This entry searches 14 crystals of space group R3m for one whose effective hole mass is 1.48 mₑ to within 0.05 mₑ. Candidates are calculated one after another with PBEsol, using Quantum ESPRESSO. Earlier calculations give the band gap of each candidate, as listed in the table below.

```
candidate     band gap (eV)
ZrHfGe2O6              3.52
Mg3Cd2Te2Se3           0.51
Cd5Se4S                0.47
ZnAl3GaCdO8            2.82
Ga2In3AsP4             0.44
AlBP2                  0.35
Rb2IBrO6               3.04
Zn2PI                  0.79
MgZn6O7                0.81
MgZn3Se4               1.37
Al3In2P5               1.01
Hf2GeN4                0.35
Rb2K2ZnP2              0.88
Ge4SnTe4S              0.38
```

Within crystals of space group R3m, previous results suggest that a larger band gap usually comes with a larger effective hole mass, so the band gap serves as a guide.

The first candidate is Cd5Se4S, with a calculated effective hole mass of 0.15 mₑ. Since the result lies below the target, the next candidate should have a larger band gap. The crystal ZnAl3GaCdO8, with 2.82 eV, gives 1.00 mₑ. To bring the result up, a crystal with a larger band gap is needed, and ZrHfGe2O6, with a band gap of 3.52 eV, gives 1.45 mₑ. The result lies within the allowed deviation from the target, and this crystal ends the search.